# Searching crystals of space group P-6m2 for a target volume per atom

Among 11 crystals of space group P-6m2, I want one whose volume per atom is 19.17 Å³, within 0.70 Å³. I run r2SCAN+rVV10 in VASP, one candidate after another. The mean atomic mass of each candidate is already known:

```
candidate,mean atomic mass (u)
WTeS,114
MgPbS2,74
ZrVN2,43
MnTeS,72
TaWMo2Se8,99
HgSnTeSe,131
Ga2TeS,75
BSb,66
Mo3SnS8,55
ReSeS,99
ScV2BrN2,42
```

Earlier results for crystals of space group P-6m2 show that those with a higher mean atomic mass mostly have a larger volume per atom. I use this to choose candidates.

Ga2TeS comes first. It gives 25.88 Å³.

The result is above the target, so the next pick has a lower mean atomic mass. That is ScV2BrN2, with 42 u, and it gives 12.97 Å³.

A linear estimate gives a mean atomic mass of about 58 u. Among the remaining candidates, Mo3SnS8 is closest with 55 u. It gives 19.11 Å³.

So this is the one, and I stop here.